For BN (wurtzite), the density should come to 3.42 g/cm³, within 0.01 g/cm³, and the task is to find the biaxial strain in the (10-10) plane that does this. Calculations are made with PBE in SIESTA 5.4.2. The setup allows runs at -3, -2, -1 and 0 %, with no settings in between or beyond these.

The first run, at -1 %, gives 3.49 g/cm³. The value so far is too high. Since stretching a crystal usually lowers its density, the next run moves to 0 %, which gives 3.42 g/cm³. The target of 3.42 g/cm³ is now met within the tolerance, so the search ends after two runs.